# Screen of bismuth-doped crystals by change in volume per atom

Among 10 bismuth-doped crystals, one with a change in volume per atom within 0.10 % of 8.09 % is sought. Calculations with MACE-MPA-0 in MACE are run for one candidate at a time.

The table below lists the distance to the site's neighbours of each candidate, taken from earlier calculations.

| candidate | crystal structure | defect | mean distance to neighbours (Å) |
|---|---|---|---|
| Mg2GeSnO6 | R3 | Bi-doped, cell of 40 atoms | 2.1686 |
| Co3Sn2S2 | R-3m | Bi-doped, cell of 28 atoms | 2.7771 |
| MnAl2O4 | spinel | Bi-doped, cell of 56 atoms | 2.1822 |
| SiB3 | Imma | Bi-doped, cell of 64 atoms | 2.1799 |
| Hf2SiSnO8 | I-4m2 | Bi-doped, cell of 24 atoms | 2.2022 |
| CdHg3Te2Se2 | Cmm2 | Bi-doped, cell of 32 atoms | 2.8614 |
| GeO2 | P3_121 | Bi-doped, cell of 27 atoms | 2.1594 |
| AlGaTeS2 | Imm2 | Bi-doped, cell of 30 atoms | 2.7426 |
| PdPtS2 | Pmm2 | Bi-doped, cell of 32 atoms | 2.7296 |
| AlAs | zinc blende | Bi-doped, cell of 54 atoms | 2.7049 |

Earlier results for bismuth-doped crystals show that those with a larger distance to the site's neighbours mostly have a smaller change in volume per atom. This guides the choice of candidates. A first calculation for Bi-doped PdPtS2 yields a change in volume per atom of 3.21 %. Since the value is below the target, a candidate with a smaller distance to the site's neighbours is chosen: Bi-doped GeO2, at 2.1594 Å. Its result is 8.10 %. This crystal is the one that was looked for, found after two runs.